Which of these 12 crystals that contain boron has an effective electron mass of 0.08 mₑ, within 0.02 mₑ? We find out by calculating one candidate after another with LDA in CP2K. For every candidate, the band gap is available from earlier calculations. They are listed below.

| candidate | structure | band gap (eV) |
|---|---|---|
| Al2BP3 | P3m1 | 0.9 |
| GaAg2BSe4 | I-4 | 0.8 |
| InB2PN2 | P3m1 | 0.5 |
| AlB2As3 | I-4m2 | 0.6 |
| B2Te5 | I4/m | 0.6 |
| Al2InB3N6 | P31m | 3.2 |
| ScBN2 | Pmn2_1 | 0.7 |
| AlGa2BN4 | R3m | 2.9 |
| GaB3As4 | P-43m | 0.5 |
| B3AsP2 | Cm | 1.0 |
| Ga3BP4 | R3m | 0.8 |
| B4AsN3 | P-6m2 | 0.4 |

For crystals that contain boron, earlier results point one way: a larger band gap mostly comes with a larger effective electron mass. The choice of candidate follows this.

First candidate: B3AsP2. Its effective electron mass comes out at 0.33 mₑ. Above target. Next is B4AsN3, with a smaller band gap of 0.4 eV. Result: 0.08 mₑ. That settles it. This crystal is the one looked for.